The shear strain between [010] and [100] at which AlGa2In3P6 (Pm) reaches a given minimum direct gap

At which shear strain between [010] and [100] does the minimum direct gap of AlGa2In3P6 (Pm) reach 1.763 eV, within 0.010 eV? Calculations with HSE06@PBE in GPAW 26.7.0 answer this. Before these calculations were made, the structures were relaxed with r2SCAN, a different method. We are restricted to the settings 0, +2.25, +4.5 and +6.75 %, since these are the only ones for which calculations can be run.

At 0 %, the starting point, the result is 1.897 eV.

The first run used a setting at one end of the available range, and its value came out too high. Only the settings on one side of it therefore remain, and the next is +4.5 %, which gives 1.768 eV.

The result meets the target of 1.763 eV within the tolerance, which ends the search after two runs.